The task: find, among 14 films with (10-10) faces, a crystal whose electron affinity equals 4.12 eV to within 0.06 eV. LDA calculations in GPAW handle one candidate at a time. The table below lists the mean nearest-neighbour distance for each candidate, taken from earlier calculations.

```
candidate        crystal structure                     film  mean nearest-neighbour distance (Å)
GaAs(10-10)               wurtzite                    6.9 Å                                2.395
Cd3Te2Se(10-10)                  –  12 Å, Se at the surface                                2.663
Cd3Te2S(10-10)                   –   12 Å, S at the surface                                2.613
CdSe(10-10)               wurtzite                   11.1 Å                                2.552
CdTe(10-10)                      –  12 Å, Te at the surface                                2.737
Cs2ZrF6(10-10)               P-3m1                    5.4 Å                                2.194
MgS(10-10)                wurtzite                   13.9 Å                                2.378
AlAs(10-10)                      –  14 Å, As at the surface                                2.412
GeS2(10-10)                 P3_221                   11.5 Å                                2.212
Cd3TeSe2(10-10)                  –  11 Å, Te at the surface                                2.601
B6AsP2N3(10-10)               P31m                   13.0 Å                                1.641
Cd3Se2S(10-10)                   –   11 Å, S at the surface                                2.499
ZnS(10-10)                wurtzite                    9.7 Å                                2.235
Al4As3N(10-10)                   –   14 Å, N at the surface                                2.236
```

Earlier results on films with (10-10) faces guide the search. In that group, crystals whose mean nearest-neighbour distance is larger mostly have a larger electron affinity.

A first calculation for Cd3Te2Se(10-10) yields 4.68 eV. We need a smaller mean nearest-neighbour distance and take Cd3Se2S(10-10), with 2.499 Å. It returns 4.83 eV. This result for Cd3Se2S(10-10) departs from the target despite its mean nearest-neighbour distance, so the rule of thumb has limits. The search goes on. We need a smaller mean nearest-neighbour distance and take Al4As3N(10-10), with 2.236 Å. It returns 3.98 eV. Too low, so we turn to a larger mean nearest-neighbour distance and pick MgS(10-10) (2.378 Å). The result is 3.40 eV. The rule of thumb fails for MgS(10-10): its result moves away from the target. The mean nearest-neighbour distance is not all that counts, and the search continues. Since the value is too low, we choose AlAs(10-10), with a larger mean nearest-neighbour distance of 2.412 Å, and obtain 4.12 eV. With this the target 4.12 eV is reached, and this crystal is our answer. The search uses five runs.